### Which of the crystals of space group Cm that contain phosphorus reaches the wanted band gap

The aim here is to find which of 11 crystals of space group Cm that contain phosphorus has a band gap of 0.63 eV within 0.05 eV, calculating the band gap with LDA in GPAW for one candidate at a time. The calculations start from structures that had already been relaxed with PBE. For every candidate, the table below gives the mean atomic mass, which was known beforehand.

| candidate | mean atomic mass (u) |
|---|---|
| Ga2In3As2P3 | 72.67 |
| Al6Ga2SbP7 | 39.99 |
| Al5InP6 | 36.30 |
| ZnCdPBr | 72.17 |
| Ga5AsP2N2 | 51.35 |
| Ga5AsP4 | 54.74 |
| Al5Ga3SbP7 | 42.67 |
| Al4Ga4As5PN2 | 51.28 |
| Ga2AsP | 61.34 |
| Ga5InSb3AsP2 | 80.47 |
| Al4As3P | 45.46 |

Since earlier results for crystals of space group Cm that contain phosphorus mostly pair a higher mean atomic mass with a smaller band gap, candidates were chosen with this in mind. Starting with Al4As3P, the calculation yields 1.35 eV. Since the result lies above the target, the next candidate has a higher mean atomic mass. It is Ga2AsP, at 61.34 u, and it gives 0.66 eV. This is the crystal that was sought, and the search ends here.